This section locates, by PET-OMat-S calculations in UPET, the strain along [110] under uniaxial stress for which the density of GeO2 (rutile) equals 5.97 g/cm³ within 0.01 g/cm³. Calculations are available only at -0.75, 0, +0.75 and +1.5 %.

The first run, at 0 %, gives 5.93 g/cm³.

The value so far is too low. Since stretching a crystal usually lowers its density, the next run used -0.75 %, which gave 5.97 g/cm³. The target of 5.97 g/cm³ is thus met within the tolerance, and the search stops here.